Finding the share of Te replaced by Bi that sets the lattice parameter c of InCuTe2 (I-42d)

For InCuTe2 (I-42d), the share of Te replaced by Bi is changed until the lattice parameter c is 12.4935 Å, within 0.0030 Å. All runs are done with r2SCAN in the unnamed code. Only the values 0, 5, 12.5 and 25 % can be sampled in the calculations.

The search begins at 25 %, which gives 12.6165 Å. Run one used the outermost setting, and the value came out too high. The remaining settings are all on one side. The search moved to 12.5 %. This run gave 12.5987 Å.

The direction was right, but the step was too small. A run further on, at 5 %, gives 12.4929 Å. This is within the tolerance of the target. The search ends here.